# The minimum direct gap of crystals of space group P6_3/mmc and the closest match to a target

Which of 10 crystals of space group P6_3/mmc has a minimum direct gap of 2.258 eV, within 0.200 eV? The minimum direct gap is calculated with LDA in GPAW, one candidate at a time. All structures come from an earlier relaxation with r2SCAN+D3(BJ).

The mean atomic mass of the candidates, known in advance, is listed below.

| candidate | mean atomic mass (u) |
|---|---|
| InS | 73.44 |
| AsF5 | 28.32 |
| PF5 | 20.99 |
| SbF5 | 36.12 |
| WSe2 | 113.93 |
| GaTe | 98.66 |
| BiF5 | 50.66 |
| MoS2 | 53.36 |
| MoSe2 | 84.63 |
| WS2 | 82.65 |

Earlier results for crystals of space group P6_3/mmc show that those with a higher mean atomic mass mostly have a smaller minimum direct gap. This guides the choice among the candidates.

First comes WSe2. Its minimum direct gap is 1.478 eV. The value is too low. With a lower mean atomic mass of 98.66 u, GaTe is next and gives 0.508 eV. The result for GaTe moved away from the target, against the rule of thumb, so the mean atomic mass is not all that counts. Since the value lies below the target, WS2 is chosen next for its lower mean atomic mass of 82.65 u. It yields 1.746 eV. A linear estimate from the last two results points to a mean atomic mass of about 76.03 u. The closest remaining candidate is InS, at 73.44 u, which gives 0.619 eV. This goes against the rule of thumb: the value for InS lies further from the target. Other factors besides the mean atomic mass play a part. Since the value lies below the target, BiF5 is chosen next for its lower mean atomic mass of 50.66 u. It yields 2.192 eV. This is the crystal that was looked for, and the search stops here.